For TaNbC2 (R-3m), we look for the strain along [0001] under uniaxial stress that gives a maximum zone-centre phonon frequency without LO shift of 668.52 cm⁻¹ within 1.00 cm⁻¹, using MACE-MPA-0 calculations in MACE. We restrict the calculations to the settings 0, +0.75, +1.5 and +2.25 %, since the setup admits no others.

At 0 %, the first calculation yields 675.43 cm⁻¹. The first run uses the outermost setting and returns a value that is too high, so every remaining candidate lies on one side of it. The next run uses +1.5 % and gives 661.51 cm⁻¹. A straight line through the last two runs reaches the target at about +0.74 %. The nearest available setting is +0.75 %, and it gives 668.57 cm⁻¹. The result meets the target of 668.52 cm⁻¹ within the tolerance, so the search stops here.